I searched for the strain along [110] under uniaxial stress that gave Al2Ga4Sb3P3 (P-4m2) a transverse strain of 0.773 % within 0.070 %, calculating each setting with PBE in VASP 6.6.1. Runs were possible at -2.4, -1.2, +1.2 and +2.4 % and at no other settings.

At -1.2 %, the first result was 0.373 %.
The result so far was too low, and a crystal that is stretched in one direction usually shrinks across it. That pointed to -2.4 % as the next setting, which gave 0.762 %.
With that run inside the tolerance, the search was complete after two runs.